### A crystal with a chosen band gap among crystals that contain potassium

Which of these 10 crystals that contain potassium comes to a band gap of 1.3 eV, within 0.2 eV? Each is calculated in turn with r2SCAN using the unnamed code. A relaxation with PBEsol preceded these calculations and fixed the structures. The table below gives the known mean atomic mass of every candidate.

| candidate | mean atomic mass (u) |
|---|---|
| KYNiO3 (Imm2) | 39.1 |
| KFe2As2 (I4/mmm) | 60.1 |
| KZr2FeO6 (Amm2) | 37.3 |
| RbKAs2F12 (P-1) | 31.4 |
| K2CuF4 (I4/mmm) | 31.1 |
| KScZr2O6 (Amm2) | 36.2 |
| K2MnF4 (I4/mmm) | 29.9 |
| RbKBi2F8 (P2/m) | 57.9 |
| K2Ga3In3 (R3m) | 79.0 |
| K2Mg3Ga3 (R3m) | 45.0 |

Among crystals that contain potassium, a higher mean atomic mass has mostly gone with a smaller band gap in earlier results, and the search uses this.

We begin with K2MnF4. Its band gap comes out as 3.0 eV. The result is above the target. We turn to KYNiO3, whose mean atomic mass is higher at 39.1 u, and obtain 0.8 eV. Based on a straight line through the last two values, the target lies at a mean atomic mass of approximately 37.0 u. The closest candidate not yet calculated is KZr2FeO6, at 37.3 u, and its result is 1.4 eV. With a value this close to the target of 1.3 eV, this crystal is the answer, found after three runs.